The task is to find the strain along [111] under uniaxial stress that brings the minimum direct gap of MgSe (rock salt) to 3.518 eV, within 0.007 eV. Each run uses RS-DDH in VASP. A separate method, r2SCAN, supplies the relaxed crystal structures used here. Runs are possible at -3, -2, -1 and 0 % only.

At 0 %, the first calculation gives 3.606 eV.

The first result, from a setting at the end of the range, lies above the target. The remaining settings all lie on one side, and the search picks -1 % from them. This run returns 3.567 eV.

By a linear estimate from the last two runs, the target lies at about -2.3 %. At the nearest setting, -2 %, the result is 3.519 eV.

This result is close enough to 3.518 eV, and the search ends after three runs.